In this exercise, the shear modulus of 12 crystals of space group P4mm that contain arsenic is calculated candidate by candidate with PET-OMat-S in UPET 0.3.1, until one is found at 32.0 GPa within 1.0 GPa. Earlier calculations provide the volume per atom for every candidate. These values are collected below.

```
candidate   volume per atom (Å³)
Y2AlCo2As                   18.6
Ce2AlCo2As                  19.7
Mn2Cu2AsP                   13.1
Sr2GaAsN4                   14.6
Ca2Hg2SbAs                  31.5
Gd2AlCo2As                  19.2
In3AsP2                     23.0
Co2Cu2AsP                   12.3
Fe2Cu2SbAs                  14.9
Zn2Ni2SbAs                  15.3
Cr2Cu2AsP                   13.1
CsLu2AsC                    32.8
```

For crystals of space group P4mm that contain arsenic, earlier results indicate that the shear modulus is mostly lower where the volume per atom is larger. The choice of candidate is guided accordingly.

The search starts at CsLu2AsC, whose calculated shear modulus is 14.5 GPa. The result falls short of the target. We therefore turn to In3AsP2, whose volume per atom is smaller at 23.0 Å³, and obtain 27.3 GPa. The last two results suggest, on a straight line, a volume per atom of about 19.4 Å³. We therefore calculate Gd2AlCo2As, whose volume per atom of 19.2 Å³ is the closest remaining, and obtain 32.6 GPa. This meets the requirement, and the search is complete after three runs.